Target: a band gap of 3.297 eV for BaSrZr2O6 (Amm2), within 0.010 eV. Setting: shear strain between [010] and [001]. Method: PBEsol in Quantum ESPRESSO. Runs can be done only at 0, +1.5, +3 and +4.5 %, and at no other settings.

The first run, at +1.5 %, gives 3.266 eV. That is below the target, and a single run does not show which way to move, so a second run is made at +4.5 %. It gives 3.366 eV.

A straight line through the last two runs reaches the target at about +2.4 %. The nearest available setting is +3 %, which gives 3.314 eV. None of the available settings works. Results for +1.5 % and +3 % lie on either side of 3.297 eV, and there is no setting in between. Of the two, +3 % is closer at 3.314 eV, and a straight-line estimate reaches 3.297 eV at about +2.5 %.